**Finding the right longitudinal speed of sound among crystals of two elements**

We look for a crystal with a longitudinal speed of sound of 2.447 km/s, within 0.200 km/s, among 10 crystals of two elements, calculating one candidate after another with PBEsol in Quantum ESPRESSO.

Earlier calculations already give the volume per atom of each candidate, as the table below shows.

| candidate | structure | volume per atom (Å³) |
|---|---|---|
| CsH | rock salt | 30.3 |
| HfO2 | Pca2_1 | 11.0 |
| Ni2Si | I4/mmm | 12.1 |
| Ca2Pb | antifluorite | 35.5 |
| InAs | wurtzite | 28.2 |
| RuSi | P2_13 | 12.9 |
| Si3P4 | P-43m | 18.2 |
| GeC | R-3m | 12.3 |
| Au3Pd | Cu3Au type | 16.3 |
| CsBr | CsCl type | 38.0 |

The choice is guided by what earlier results show for crystals of two elements: those with a larger volume per atom mostly have a lower longitudinal speed of sound. For Au3Pd, the first crystal calculated, the longitudinal speed of sound is 3.529 km/s. To bring the value down, the next choice has a larger volume per atom: Si3P4, at 18.2 Å³, giving 7.402 km/s. Here the rule of thumb fails: the value for Si3P4 moves away from the target, so the volume per atom cannot be all that matters. The search carries on. Since the value is above the target, a crystal with a larger volume per atom comes next. CsBr, whose volume per atom is 38.0 Å³, yields 2.484 km/s. This crystal is the one the search set out to find.